Matching a wanted surface energy within a set of films with (110) faces

This search looks among 13 films with (110) faces for one with a surface energy of 3.242 J/m², within 0.080 J/m². Candidates are calculated one by one with LDA in SIESTA.

The mean nearest-neighbour distance of every candidate is known from earlier calculations. We list them below.

```
candidate	crystal structure	film	mean nearest-neighbour distance (Å)
Sn(110)	fcc	5.1 Å	3.129
MnNiSb(110)	half-Heusler	10.3 Å	2.443
CdSe(110)	zinc blende	4.3 Å	2.562
Li2ZnGe(110)	F-43m	4.3 Å	2.529
AlPt(110)	CsCl type	8.7 Å	2.559
InN(110)	zinc blende	5.3 Å	2.086
AuPd(110)	P4/mmm	12.0 Å	2.757
Cu(110)	fcc	8.8 Å	2.433
SnO2(110)	rutile	10.1 Å	2.032
FeSi2(110)	fluorite	5.7 Å	2.269
NbO(110)	Pm-3m	4.0 Å	1.983
In(110)	bcc	7.9 Å	3.180
HgSe(110)	zinc blende	8.7 Å	2.587
```

We choose candidates using a trend in earlier results for films with (110) faces. In these, the surface energy is mostly lower when the mean nearest-neighbour distance is larger.

The first candidate is Sn(110). Its surface energy comes out at 0.520 J/m². The result is below the target. The next choice is NbO(110), with a smaller mean nearest-neighbour distance of 1.983 Å. It gives 3.270 J/m². The value fits the target within the tolerance. The search ends after two runs.